### Ag (P6_3/mmc): finding the pressure that gives the wanted Drude plasma energy

At which pressure does the Drude plasma energy of Ag (P6_3/mmc) reach 9.14 eV, within 0.01 eV? I answered this with PBEsol calculations in VASP. Runs are possible at 0, 2.5, 5 and 7.5 GPa and at no other settings.

Starting at 0 GPa, I get 8.96 eV. The next run uses 5 GPa and gives 9.08 eV. I chose it because the first run, made at the extreme setting, gave a result that was too low, so only settings on one side were left. Drawing a straight line through the last two results puts the target near 7.5 GPa. So next is 7.5 GPa, giving 9.14 eV. That is close enough to 9.14 eV, so I ended the search here.